The search is for a crystal among 10 crystals of space group Pm-3m whose maximum atomic spin moment is 1.01 μB, within 0.10 μB. Candidates are calculated one at a time with PBE in VASP 6.6.1.

From earlier calculations, the mean nearest-neighbour distances of the candidates are as follows.

| candidate | mean nearest-neighbour distance (Å) |
|---|---|
| ZnCo3C | 2.021 |
| Eu3GaO | 2.681 |
| Co3InN | 2.083 |
| HgRu3B | 2.244 |
| Mn3AlN | 2.040 |
| Fe3PdN | 2.089 |
| Cr3PtN | 2.076 |
| AlFe3B | 2.066 |
| Co3AlB | 2.038 |
| Hf3CrN4 | 2.240 |

For crystals of space group Pm-3m, previous results indicate that the maximum atomic spin moment is mostly larger where the mean nearest-neighbour distance is larger. The search uses this to select candidates. The first candidate is AlFe3B, whose maximum atomic spin moment comes out as 1.47 μB. Too high a result calls for a smaller mean nearest-neighbour distance. The choice falls on ZnCo3C, whose mean nearest-neighbour distance is 2.021 Å, and it gives 0.40 μB. By a linear estimate, a mean nearest-neighbour distance of about 2.047 Å should meet the target. Among the remaining crystals, Mn3AlN lies nearest with 2.040 Å. Its result is 1.00 μB. The result agrees with 1.01 μB within the tolerance, which identifies this crystal as the one sought.